I searched 11 crystals that contain nitrogen for a mean nearest-neighbour distance of 1.644 Å, allowing 0.030 Å. The calculations were made with r2SCAN+D4 in the unnamed plane-wave code, one candidate after another. Below is the mean atomic mass of every candidate, which did not need to be calculated:

| candidate | structure | mean atomic mass (u) |
|---|---|---|
| CaMg5N4 | C2 | 21.8 |
| SeC2S2N2 | Pnma | 27.9 |
| Al2BN3 | Cmc2_1 | 17.8 |
| Al3InN4 | P-43m | 31.5 |
| In2PN | Pmn2_1 | 68.7 |
| BeInN | P2_1/c | 45.9 |
| Ca3Mg3N4 | C2 | 24.9 |
| H3Se2C4NO | P-1 | 21.7 |
| B3PN2 | Cmc2_1 | 15.2 |
| CsCN | Amm2 | 53.0 |
| AlIn3N4 | Cm | 53.4 |

Earlier results for crystals that contain nitrogen show that those with a higher mean atomic mass mostly have a larger mean nearest-neighbour distance. I used this to guide the choice of candidates.

1. I began with Al3InN4, whose mean nearest-neighbour distance came out as 1.933 Å.
2. The result being too high, the next candidate was B3PN2, which has a lower mean atomic mass (15.2 u). It gave 1.653 Å.

This is the crystal I was looking for, so the search ends here.